**Matching a target shear modulus across crystals that contain tungsten**

We search 12 crystals that contain tungsten for one with a shear modulus of 99 GPa, within 4 GPa, and calculate each candidate in turn with PET-OMAD-S in UPET.

The table below lists the formation energy of each candidate from earlier calculations.

| candidate | formation energy (eV/atom) |
|---|---|
| WAs2 (C2/m) | −0.11 |
| WSn2 (P6_222) | 0.41 |
| NbWSi2C4 (P3m1) | 0.13 |
| TaWMo3As5 (P3m1) | −0.27 |
| Ta4NbWC6 (P3m1) | −0.53 |
| Ti2WMoCN (Pmm2) | −0.71 |
| HfRuWC (P-6m2) | −0.28 |
| ZrW2N3 (P-3m1) | −0.62 |
| NbW (CsCl type) | −0.02 |
| AlWN2 (P3m1) | −0.77 |
| W3Si5Ge (Cm) | −0.36 |
| VW2Si6 (Fmmm) | −0.48 |

Earlier results for crystals that contain tungsten suggest a rule of thumb. If the formation energy is higher, the shear modulus is mostly lower, and this steers the search.

We start with TaWMo3As5, which gives 94 GPa.

We need a higher result, so we take HfRuWC, with a lower formation energy of −0.28 eV/atom. The calculation gives 101 GPa.

That makes this crystal the one we want, and we stop here.